The 9 candidates are single layers, and the aim is an electron affinity of 4.02 eV within 0.06 eV. Calculations use r2SCAN in GPAW, one candidate per run.

Known band gap of the candidates, from previous calculations:

```
candidate,band gap (eV)
W2MoTe2Se2S2,1.5
Cd2I3Cl,2.7
WO2,1.5
HfSn3Se2S6,0.8
MgGeBr6,2.0
ZrHf2TiS8,1.1
Zr2PtSe2S4,1.4
HfPtS4,1.2
SbAsI6,2.3
```

Previous results for single layers indicate that a larger band gap mostly comes with a smaller electron affinity. Candidates were chosen with this in mind.

The search starts with WO2, for which an electron affinity of 5.04 eV is obtained. To bring the result down, SbAsI6 is calculated next, with a larger band gap of 2.3 eV. It gives 4.01 eV. The crystal sought has been found.